Choosing the biaxial strain in the (010) plane for a set volume per atom in SiGe3O8 (C2)

This search looks for the biaxial strain in the (010) plane that gives SiGe3O8 (C2) a volume per atom of 15.058 Å³ ± 0.030 Å³. The runs are made with PBE in Quantum ESPRESSO. The available settings are limited to -2.4, -1.6, -0.8 and 0 %.

At 0 %, the first calculation gives 15.449 Å³.

So far the value is too high. It is known that stretching a crystal usually gives it more volume. This points to −1.6 % as the next setting. The result is 15.066 Å³. This lies within the tolerance. The search ends after two runs.